Finding the biaxial strain in the (0001) plane that gives Mg3Sb2 (P-3m1) a target density

The aim is to find the biaxial strain in the (0001) plane that brings the density of Mg3Sb2 (P-3m1) to 3.732 g/cm³, within 0.020 g/cm³. Each run is a PBE calculation in SIESTA. For reference, the available settings are -3, -1.5, 0, +1.5 and +3 %, and no others.

Starting at 0 %, the calculation gives 3.891 g/cm³. A value that is too high calls for a change of setting, and stretching a crystal usually lowers its density. The next choice is +3 %, with a result of 3.738 g/cm³. This falls within the tolerance, so the search is complete.